Using GPAW with r2SCAN, we calculate the band gap of 12 crystals of space group R-3c that contain oxygen one by one until one comes to 7.093 eV, within 0.200 eV. Below is the formation energy of each candidate, as obtained in earlier calculations.

```
candidate  formation energy (eV/atom)
Fe2O3                           −1.51
YAlO3                           −3.60
TaAgO3                          −2.22
Al2O3                           −3.27
LuPO3                           −2.12
NbCuO3                          −2.11
ZnCO3                           −1.58
ZnGeO3                          −1.49
CdPbO3                          −0.93
ZnSiO3                          −2.08
MgGeO3                          −2.12
AlBiO3                          −2.20
```

Among crystals of space group R-3c that contain oxygen, a higher formation energy has mostly gone with a smaller band gap in earlier results, and the search uses this as a guide.

The calculation for ZnGeO3, the first candidate, yields a band gap of 1.934 eV. This is too low, so the next candidate has a lower formation energy: Al2O3, with −3.27 eV/atom. It gives 7.205 eV. This crystal falls within the tolerance and is therefore the match. The search took two runs.